Screening crystals that contain nitrogen for a target density

The aim is to find which of 15 crystals that contain nitrogen has a density of 10.307 g/cm³, within 0.400 g/cm³. The density is calculated with PBEsol in GPAW 26.7.0, one candidate at a time. Each candidate's mean atomic mass, which is already available, is given in the table below.

```json
[
  {"candidate": "HfSi4GeN8", "structure": "Pm", "mean atomic mass (u)": 33.97},
  {"candidate": "VMoN2", "structure": "Pmma", "mean atomic mass (u)": 43.73},
  {"candidate": "La2AsN", "structure": "Imma", "mean atomic mass (u)": 91.69},
  {"candidate": "HfNbRuN3", "structure": "P3m1", "mean atomic mass (u)": 69.08},
  {"candidate": "Sc2GaN3", "structure": "Immm", "mean atomic mass (u)": 33.61},
  {"candidate": "La2TiMoN4", "structure": "P-6m2", "mean atomic mass (u)": 59.71},
  {"candidate": "TiWCN", "structure": "R3m", "mean atomic mass (u)": 64.43},
  {"candidate": "Hf3CN2", "structure": "P-3m1", "mean atomic mass (u)": 95.92},
  {"candidate": "Ti2NbN3", "structure": "Immm", "mean atomic mass (u)": 38.44},
  {"candidate": "ZrHfNb2N4", "structure": "P3m1", "mean atomic mass (u)": 63.94},
  {"candidate": "Hf4N3", "structure": "I4/mmm", "mean atomic mass (u)": 108.00},
  {"candidate": "ZrHf2CN2", "structure": "Pm", "mean atomic mass (u)": 81.37},
  {"candidate": "ZrHf3N4", "structure": "Pm-3m", "mean atomic mass (u)": 85.34},
  {"candidate": "ZrTiMoN3", "structure": "P3m1", "mean atomic mass (u)": 46.18},
  {"candidate": "Na4BN2Cl", "structure": "P4/mmm", "mean atomic mass (u)": 20.78}
]
```

In earlier results for crystals that contain nitrogen, candidates with a higher mean atomic mass have mostly had a higher density. This is used here to narrow the choice.

1. We begin with ZrHfNb2N4, for which the calculation gives 9.695 g/cm³.
2. Since the last result is too low, HfNbRuN3 is chosen next for its higher mean atomic mass of 69.08 u. The calculation gives 11.045 g/cm³.
3. The result lies above the target, so the next choice is TiWCN, with a lower mean atomic mass of 64.43 u. This gives 10.817 g/cm³.

After three runs, the search ends without a match. The results so far, taken together with the rule that guided the search, indicate that the wanted crystal should have a mean atomic mass between 63.94 u and 64.43 u. None of the untried candidates falls in that range, however. The closest result was that of TiWCN, at 10.817 g/cm³.